At what share of La replaced by Y does the Debye temperature of KLaTe2 (R-3m) reach 183.8 K, within 1.0 K? Calculations with PBEsol in VASP answer this. No setting other than 0, 33.3, 66.7 and 100 % is open for a run.

At 66.7 %, the first result is 192.4 K.
This is too high. One run does not show which way to go, so a second run is made at 33.3 %. It gives 184.2 K.
The search ends here, after two runs. The result is within the tolerance.